The question is which biaxial strain in the (100) plane brings the density of Ti2AlGa (Cmmm) to 5.13 g/cm³ within 0.01 g/cm³. I calculate this with PBEsol in VASP. The available settings are -1.5, -0.75, 0, +0.75 and +1.5 %, and I have no runs between them.

My first run is at +1.5 % and yields 5.09 g/cm³. So far the result is too low, and stretching a crystal usually lowers its density. I therefore tried +0.75 % next and got 5.13 g/cm³. This falls within the tolerance, so I ended the search.